The aim is the pressure at which Sn2TeS (P4/mmm) has a lattice parameter a of 4.3350 Å, to within 0.0030 Å. Calculations use PBE in VASP. The available settings are 0, 0.5, 1 and 2 GPa. No other setting can be run.

First, 0 GPa: the run gives 4.3485 Å. It is known that pressure usually shortens the lattice parameters. Because the current value is too high, the next run used 0.5 GPa and obtained 4.3334 Å. That result is within the tolerance, and the search stops after two runs. Interpolating between the runs places exactly 4.3350 Å near 0.447 GPa.